Calculations with PBE in VASP 6.6.1 are made one candidate at a time, to find which of 15 films with (100) faces that contain oxygen has a work function of 2.8 eV, within 0.2 eV.

Previous calculations supply the mean nearest-neighbour distance for all of the candidates, collected here.

<table>
<tr><th>candidate</th><th>crystal structure</th><th>film</th><th>mean nearest-neighbour distance (Å)</th></tr>
<tr><td>Sr4Bi2O(100)</td><td>I4/mmm</td><td>12.6 Å</td><td>2.890</td></tr>
<tr><td>V2SeO3(100)</td><td>–</td><td>9 Å, Se at the surface</td><td>1.946</td></tr>
<tr><td>Na2La2Sb2O(100)</td><td>Imm2</td><td>7.0 Å</td><td>2.677</td></tr>
<tr><td>TaInS2O2(100)</td><td>Cmmm</td><td>10.1 Å</td><td>2.134</td></tr>
<tr><td>Ag2PdO2(100)</td><td>Immm</td><td>9.2 Å</td><td>2.140</td></tr>
<tr><td>LiCuO(100)</td><td>I4/mmm</td><td>8.5 Å</td><td>1.868</td></tr>
<tr><td>HfWO4(100)</td><td>Cmmm</td><td>10.2 Å</td><td>1.978</td></tr>
<tr><td>IrO2(100)</td><td>rutile</td><td>4.5 Å</td><td>1.966</td></tr>
<tr><td>VWO4(100)</td><td>Cmmm</td><td>13.3 Å</td><td>1.905</td></tr>
<tr><td>SnSiO4(100)</td><td>C2</td><td>10.0 Å</td><td>1.740</td></tr>
<tr><td>Sr2PdO3(100)</td><td>Immm</td><td>7.2 Å</td><td>2.137</td></tr>
<tr><td>CuBiSeO(100)</td><td>P4/nmm</td><td>5.9 Å</td><td>2.317</td></tr>
<tr><td>CrMoO4(100)</td><td>Cmmm</td><td>13.0 Å</td><td>1.891</td></tr>
<tr><td>CoSbO4(100)</td><td>I-4m2</td><td>5.9 Å</td><td>1.900</td></tr>
<tr><td>CoPdO2(100)</td><td>R-3m</td><td>9.6 Å</td><td>1.914</td></tr>
</table>

Previous results offer a hint for films with (100) faces that contain oxygen: where the mean nearest-neighbour distance is larger, the work function is mostly smaller. The first candidate is IrO2(100), and its work function comes out as 6.1 eV. Since the value is above the target, Na2La2Sb2O(100) follows, its mean nearest-neighbour distance of 2.677 Å being larger. It returns 3.1 eV. Above the target, then. Next in line is Sr4Bi2O(100), chosen for its larger mean nearest-neighbour distance of 2.890 Å, and it gives 2.9 eV. This is the crystal the search was looking for, found after three runs.